# Search among crystals of space group Pmc2_1 for a given minimum direct gap

Aim: find which of 13 crystals of space group Pmc2_1 has a minimum direct gap of 2.54 eV, within 0.10 eV. The minimum direct gap is calculated with PBE in Quantum ESPRESSO 7.5, one candidate at a time. For each candidate, earlier calculations provide the formation energy. These values are listed below.

```
candidate  formation energy (eV/atom)
HfSiO4                        -2.9965
TaNbAu2S6                     -0.5771
MgZnO2                        -2.0281
HfWO5                         -2.6253
GaAlP2                        -0.5245
TiWO5                         -2.4283
GaAlSb2                       -0.1503
AlGaPN                        -0.5515
GaInP2                        -0.3068
GaInAsP                       -0.2919
InAlN2                        -0.6116
TaNbO5                        -2.7049
ScGaN2                        -1.0155
```

For crystals of space group Pmc2_1, earlier results link formation energy and minimum direct gap. A higher formation energy mostly comes with a smaller minimum direct gap. The choice below follows this. First candidate: TaNbAu2S6. Its minimum direct gap comes out at 0.20 eV. The result is too low. Next is a crystal with a lower formation energy: TiWO5, with -2.4283 eV/atom. It gives 2.33 eV. A linear estimate places the target near a formation energy of -2.6108 eV/atom. The next candidate is HfWO5 (-2.6253 eV/atom), the closest of those remaining, with a result of 2.55 eV. It matches 2.54 eV within the tolerance. The search ends with this crystal.